I wanted to find out which of 16 crystals that contain indium had an effective electron mass of 0.908 mₑ, within 0.020 mₑ. The candidates were calculated one at a time with r2SCAN in the unnamed code.

The following table gives the band gap of the candidates, which had been calculated earlier.

| candidate | band gap (eV) |
|---|---|
| Ga4In4As7P (Pm) | 0.433 |
| ScZn2Al2InO8 (C2/m) | 3.384 |
| ScAl2InO6 (R3) | 4.190 |
| Ga2InBN4 (P3m1) | 1.264 |
| Y2ScInF12 (I-42m) | 6.416 |
| KInSe2 (R-3m) | 1.661 |
| LiIn2CuS4 (I-4) | 1.149 |
| Al3In2AsP4 (R3m) | 1.700 |
| GaIn3N4 (Cm) | 0.328 |
| ScAlIn2O6 (P-6m2) | 2.862 |
| In6SbAsP4 (C222) | 0.469 |
| Al3InO6 (R3) | 4.488 |
| AlInBN3 (P3m1) | 1.430 |
| In5AsP4 (R3m) | 0.712 |
| InTlS2 (I4/mcm) | 1.244 |
| ZnInAsSe (R3m) | 0.615 |

The choice was guided by earlier results for crystals that contain indium, in which a larger band gap was mostly found together with a larger effective electron mass.

First, ScAlIn2O6 was calculated, giving an effective electron mass of 0.299 mₑ. The value was too low. The next candidate therefore had a larger band gap: Y2ScInF12, with 6.416 eV, which gave 0.917 mₑ. Since this was close enough to 0.908 mₑ, this crystal was the one looked for and the search ended after two runs.